**Locating a crystal with a chosen electron affinity among films with (11-20) faces that contain phosphorus**

Among 11 films with (11-20) faces that contain phosphorus, we seek one whose electron affinity equals 3.5 eV within 0.1 eV. The electron affinity is computed with HSEsol in VASP, for a single candidate per run. Structural relaxation was done beforehand, with PBEsol. The table below lists the band gap of each candidate, known from earlier calculations.

```
candidate            crystal structure                    film  band gap (eV)
Ga2AsP(11-20)                      R3m                   3.9 Å           2.35
Al2InP3(11-20)                    P3m1                   5.9 Å           1.20
Al2InAsP2(11-20)                  P3m1                   8.0 Å           1.92
Al2SbP(11-20)                     P3m1                   8.2 Å           1.84
GaInBP3(11-20)                    P3m1                   7.5 Å           1.52
In20As3P15N2(11-20)                  –  10 Å, N at the surface           1.39
Al5As2P3(11-20)                    R3m                   3.9 Å           2.79
Mg3P2(11-20)                     P-3m1                  12.4 Å           1.59
In3SbAsP(11-20)                   P3m1                   8.7 Å           1.51
Ga3SbAsP(11-20)                   P3m1                   6.1 Å           0.73
AlInP2(11-20)                      R3m                   8.0 Å           2.05
```

Among films with (11-20) faces that contain phosphorus, a larger band gap mostly goes with a smaller electron affinity, as earlier results show. We use this to choose which candidate to calculate. Run 1: Al2SbP(11-20), which gives 3.7 eV. Since we are above the target, we move to a larger band gap. AlInP2(11-20), at 2.05 eV, gives 3.9 eV. Contrary to the rule of thumb, AlInP2(11-20) took us further from the target. The band gap evidently does not decide everything, and the search goes on. Since we are above the target, we move to a larger band gap. Ga2AsP(11-20), at 2.35 eV, gives 3.5 eV. This crystal is therefore the one we were looking for, and the search ends after three runs.